### Pressure as a handle on the density of Fe3Si (Fm-3m)

What we want is the pressure at which Fe3Si (Fm-3m) has a density of 7.55 g/cm³, give or take 0.03 g/cm³. To find it, we run PBE calculations in VASP 6.6.1. The runs available to us cover 0, 5, 10 and 20 GPa, and nothing in between.

First we try 0 GPa, which gives 7.40 g/cm³. Here is the reasoning. The value is too low, and pressure raises the density. Following that, we pick 10 GPa and get 7.72 g/cm³. From a linear estimate based on the last two runs, the target should be near 4.7 GPa, so the next run is at 5 GPa, the nearest available, giving 7.56 g/cm³. Here the result is inside the tolerance, and the search is done after three runs.